**Search over strain along [110] under uniaxial stress for a target transverse strain of Mg2SeS (P-4m2)**

The target was a transverse strain of -0.20 %, within 0.04 %, for Mg2SeS (P-4m2), to be reached by choosing the strain along [110] under uniaxial stress. The calculations were done with PBEsol in VASP. The settings open to the runs were limited to -1, -0.5, +0.5 and +1 %.

The starting point was -0.5 %, where the value came out as 0.21 %.

At this point the result was too high. It is known that a crystal that is stretched in one direction usually shrinks across it, so the search moved to +0.5 %. This gave -0.21 %.

The result matched the target of -0.20 % within the tolerance, and no further runs were made.

Interpolated between the runs, the setting for exactly -0.20 % was about +0.476 %.